# Tuning the strain normal to the plane of Ti2SiGe (C2/m) by biaxial strain in the (100) plane

For Ti2SiGe (C2/m), the biaxial strain in the (100) plane is sought that gives a strain normal to the plane of 0.5 % to within 0.1 %. Each setting is evaluated with PBEsol in VASP 6.6.1. Runs can be carried out at -1, -0.5, +0.5 and +1 %, and at no other settings.

For the first run, at +1 %, the value obtained is −1.0 %.

As the result is too low and a crystal that is stretched in a plane usually gets thinner across it, the search moves to −0.5 %. That run gives 0.5 %.

This lies within the tolerance, and the search ends.